The goal here is to find the shear strain between [001] and [110] at which Al2AsP (P-4m2) has a minimum direct gap of 1.641 eV, within 0.010 eV. We answer this with r2SCAN, using VASP. The runs can only be made at the following settings: 0, +1.5, +3 and +4.5 %.

At 0 %, the first run gives a value of 1.787 eV. The first run used a setting at one end of the range, and its value came out too high. Only settings on one side remain, so the next run uses +3 %. It gives 1.679 eV. The last two runs define a straight line, which crosses the target at about +4.1 %. At +4.5 %, the nearest available setting, the result is 1.608 eV. No available setting meets the tolerance. The neighbouring settings +3 % and +4.5 % give results on either side of 1.641 eV, and of these +4.5 % comes closest with 1.608 eV. Interpolating linearly between them, the target would be reached at about +3.8 %.